Calculations with r2SCAN in VASP 6.6.1, one candidate at a time, should find which of 10 crystals of four elements has a minimum direct gap of 3.62 eV within 0.10 eV.

The table below lists the formation energy of every candidate, taken from earlier calculations.

```
candidate          formation energy (eV/atom)
SrPt2PbO6 (P-6m2)                       −1.20
Lu2YAlO6 (R-3)                          −3.63
Al2InAsP2 (Cm)                          −0.59
Sr2SnPbO6 (Fm-3m)                       −2.15
Al2GaBSb4 (Cm)                           0.00
Zn4Te2SeS (Pmm2)                        −0.69
Mg4TeSe2S (Cm)                          −1.39
AlGaIn2N4 (I-4)                         −0.62
KNa2BN2 (I4/mmm)                        −0.69
Mg6TeSeO12 (R-3)                        −2.28
```

Among crystals of four elements, a higher formation energy mostly goes with a smaller minimum direct gap, as earlier results show. The search uses this to choose its candidates.

Starting with Zn4Te2SeS, we find a minimum direct gap of 1.44 eV.

A lower formation energy should raise the value, so we try Mg6TeSeO12 (−2.28 eV/atom) and find 3.65 eV.

After two runs, Mg6TeSeO12 gives 3.65 eV and meets the target of 3.62 eV.